# Finding the strain along [001] under uniaxial stress that gives Mg3ZnO4 (P4/mmm) a target minimum direct gap

At what strain along [001] under uniaxial stress does the minimum direct gap of Mg3ZnO4 (P4/mmm) come to 3.49 eV, within 0.01 eV? To find out, we ran PBE calculations in VASP at several settings. Runs are only possible at the following settings: -3.6, -2.4, -1.2 and 0 %.

Starting from 0 %, the result is 3.29 eV. Since the extreme setting we began with gave a value that was too low, the search could only proceed in one direction. Running −1.2 % next gave 3.36 eV. A straight line through the last two runs reaches the target at about −3.4 %. The nearest available setting is −3.6 %, and it gives 3.49 eV. This meets the tolerance, and the search is finished.